The aim is to find a crystal among 9 crystals that contain tungsten whose Fermi velocity is 3.637 ×10⁵ m/s, accurate to 0.200 ×10⁵ m/s. Candidates are run one at a time with LDA in VASP. For the structures, we used geometries relaxed with PBEsol.

For every candidate, the mean atomic mass is known in advance and is listed below.

```
candidate      mean atomic mass (u)
CrWN2 (R-3m)                   66.0
CrWN2 (P-6m2)                  66.0
WMo3 (Immm)                   117.9
TaWC (P3m1)                   125.6
WMo2 (I4/mmm)                 125.2
TiW (P2_1/m)                  115.9
WGe2 (I4/mmm)                 109.7
WMo2 (Fmmm)                   125.2
TaWMo (Fmm2)                  153.6
```

The choice is guided by earlier results for crystals that contain tungsten, in which candidates with a higher mean atomic mass mostly have a higher Fermi velocity. Starting with WMo2 (I4/mmm), the result is 7.279 ×10⁵ m/s. The result is too high. Choosing a lower mean atomic mass, we take CrWN2 (R-3m), whose mean atomic mass is 66.0 u, and get 3.553 ×10⁵ m/s. This is the crystal in question, found after two runs.